## Searching crystals that contain copper for a given formation energy

So we have 10 crystals that contain copper to pick from. Target formation energy: -1.951 eV/atom, tolerance 0.080 eV/atom. Calculations are PBE in GPAW, one crystal at a time. First, the mean nearest-neighbour distance of each candidate. These come from earlier calculations.

| candidate | structure | mean nearest-neighbour distance (Å) |
|---|---|---|
| Cs2CuF4 | I4/mmm | 2.33 |
| MgCuW2O8 | P2 | 1.88 |
| Ca2CuAsO4 | P4/mmm | 2.14 |
| LaCu3Sn2 | P6/mmm | 2.79 |
| CuPb2S3 | P-6 | 2.43 |
| CoCu3 | Cu3Au type | 2.56 |
| In2CuSn | P3m1 | 2.88 |
| Cu2As | P4/nmm | 2.49 |
| Cu2IF | Pmc2_1 | 2.21 |
| In2CuAu | P-3m1 | 2.71 |

In crystals that contain copper, earlier results link the two. A larger mean nearest-neighbour distance mostly means a higher formation energy. We let that steer the choice. For In2CuSn, the formation energy is 0.101 eV/atom. That's our starting point. That's above the target. We go for a smaller mean nearest-neighbour distance: Cu2IF, with 2.21 Å. Result: -0.575 eV/atom. Above target. Next is MgCuW2O8, whose mean nearest-neighbour distance is smaller, at 1.88 Å. We get -1.985 eV/atom. This crystal fits. The search ends here.